## Memo: pressure needed to reach a target lattice parameter a for CaMgC2O6 (R-3)

The task is to locate the pressure at which CaMgC2O6 (R-3) reaches a lattice parameter a of 4.749 Å, with a tolerance of 0.004 Å. Calculations were done with PBEsol in Quantum ESPRESSO. Only the following settings can be checked: 0, 4, 8 and 12 GPa.

The first run, at 12 GPa, gives 4.724 Å. At this stage the value is too low. Given that pressure usually shortens the lattice parameters, 4 GPa is the setting to try. It returns 4.777 Å.

Drawing a straight line through the last two results puts the target near 8.2 GPa. At 8 GPa, the nearest setting available, the result is 4.748 Å. Since this is within tolerance, the search ends after three runs.